## Tuning the lattice parameter a of Mn2SeS (P-6m2) by pressure

For Mn2SeS (P-6m2), the question is which pressure gives a lattice parameter a of 3.3268 Å within 0.0200 Å. Each run is a PBEsol calculation in Quantum ESPRESSO. The answer is limited to the computed settings, which are 0, 5, 10, 15 and 20 GPa.

At 0 GPa, the starting point, the result is 3.5270 Å. The current result is too high, and pressure usually shortens the lattice parameters. The search therefore moves to 10 GPa. This gives 3.2490 Å.

By linear estimate from the last two runs, the target lies near 7.2 GPa. The run at 5 GPa, the closest setting available, gives 3.3368 Å. This value is close enough to 3.3268 Å, so no further runs are needed. Total: three runs.